Finding the biaxial strain in the (100) plane at which Ni8Si7Ge (Pm) reaches a target density

To locate the biaxial strain in the (100) plane at which Ni8Si7Ge (Pm) attains a density of 6.30 g/cm³ within 0.01 g/cm³, we performed SevenNet-0 calculations in SevenNet 0.13.0 at several settings. Within the present set of calculations, the setting can take only the values -3, -1.5, 0, +1.5 and +3 %, and values in between are not accessible.

The first run, at −1.5 %, gives 6.25 g/cm³.

As the current result is too low and stretching a crystal usually lowers its density, the search continues on the side this indicates, with −3 %. That run gives 6.30 g/cm³. That is close enough to the target, so the search stops at this point, having taken two runs.